We look for a crystal among 11 crystals of three elements whose effective hole mass is 1.23 mₑ, to within 0.03 mₑ. Each candidate is calculated in turn, using LAK in VASP. The geometries used here come from an earlier relaxation with r2SCAN+rVV10.

Earlier calculations provide one minimum direct gap per candidate. The table lists these values.

```
candidate        minimum direct gap (eV)
HfPdS4 (P2/m)                      0.930
GeSb2S4 (R3m)                      0.420
InB2N3 (Fmm2)                      3.655
PbBi2Te4 (R-3m)                    0.972
AlB2N3 (Fmm2)                      4.393
GeSb2Se4 (R3m)                     0.312
GeSeS (P6_3mc)                     0.935
SnHCl2 (P2_1/c)                    3.932
WMoTe4 (P-6m2)                     1.016
ScB2N3 (Fmm2)                      2.782
PbHCl2 (P2_1/c)                    1.641
```

Earlier results indicate a rule for crystals of three elements. Those with a larger minimum direct gap mostly show a larger effective hole mass. The search relies on this rule.

We start with GeSb2S4. The calculation gives 0.61 mₑ. The result falls short of the target. So we choose PbHCl2, whose minimum direct gap is larger at 1.641 eV. Its result is 1.22 mₑ. This crystal meets the requirement. The search ends after two runs.